We searched for the strain along [001] under uniaxial stress that brought the uniaxial stress of MgZn3Cd2O6 (Cm) to -2.277 GPa, within 0.200 GPa, using MACE-MPA-0 calculations in MACE. Only the settings -3, -1.5, +1.5 and +3 % were accessible to the calculations.

At +1.5 %, the first calculation gave 1.180 GPa. Because more stretching needs more tensile stress, a value that was too high pointed towards -1.5 %. The run at -1.5 % gave -1.114 GPa. Drawing a straight line through the last two results gave about -3.0 % for the target. The run at -3 %, the nearest possible setting, gave -2.170 GPa. This met the requirement, and no further runs were made.